**Finding the share of C replaced by Si that gives C (sheet) a chosen distance to the site's neighbours**

The aim here is a distance to the site's neighbours of 1.7926 Å for C (sheet), to within 0.0009 Å, by adjusting the share of C replaced by Si. Each trial is a calculation with GFN1-xTB in tblite. Only the following settings can be computed: 0, 1.85, 3.12 and 5.56 %.

The search opens at 0 %, with a result of 1.4185 Å. The first run already used a setting at one end of the available range, and its result came out too low. That leaves only settings on one side to try, so the next run uses 1.85 %. It gives 1.7893 Å. Continuing in the same direction, to 3.12 %, gives 1.7899 Å, since the previous step had not gone far enough. The direction was right and the step too small. At 5.56 %, further along, the result is 1.7943 Å. Here the search comes up empty. The results for 3.12 % and 5.56 % lie on either side of 1.7926 Å, and there is no setting between them to try. Neither is within the tolerance, though 5.56 % is the closer one, with 1.7943 Å. Joining the two results with a straight line gives an estimate of about 4.6 %.